**Choosing biaxial strain in the (001) plane to set the density of Mg3Cd2O5 (Immm)**

Question: what biaxial strain in the (001) plane gives Mg3Cd2O5 (Immm) a density of 5.631 g/cm³, within 0.010 g/cm³? The runs below use PBEsol as implemented in the unnamed plane-wave code. Available settings: 0, +1, +2 and +3 %. Calculations at other settings are not possible.

Run one, at 0 %: 5.772 g/cm³. The value so far is too high. Since stretching a crystal usually lowers its density, I moved to +1 %, which gives 5.700 g/cm³.

A linear estimate from the two latest runs gives about +2.0 %. The closest setting I can use is +2 %. It gives 5.627 g/cm³. It matches the target of 5.631 g/cm³ within the tolerance. Search complete.